Target: a band gap of 1.478 eV within 0.100 eV, among 13 crystals of four elements. Each candidate is calculated in turn with HSE06 in VASP 6.6.1. The table lists the mean nearest-neighbour distance of each candidate, as obtained in earlier calculations.

```
candidate,structure,mean nearest-neighbour distance (Å)
Ba2ZrTiO6,P4mm,2.1349
ZnSiAsP,P-4,2.3260
Cu2AgPSe4,I-42m,2.3409
Be2SiSnSb4,I-4,2.5068
Li2Ga2TeO3,C2,1.9497
Cd2Si2Sb3As,C2,2.5310
AlSiCN,P3m1,1.8423
AlGa3Ag4S8,C2,2.3492
Be2GeSnP4,I-4,2.2331
KNaNb2O6,P4/mmm,2.1400
ZnCdPbSe3,P3m1,2.6292
ZnGa4As4S,R3m,2.4131
Ba3SrNi4O8,Imm2,2.0675
```

For crystals of four elements, earlier results link a larger mean nearest-neighbour distance mostly to a smaller band gap. The search uses this to choose candidates. The search starts with Cd2Si2Sb3As, whose band gap comes out as 0.950 eV. This is too low, so a crystal with a smaller mean nearest-neighbour distance comes next: ZnGa4As4S, with 2.4131 Å. It gives 1.488 eV. The value falls inside the tolerance, so the search stops with this crystal.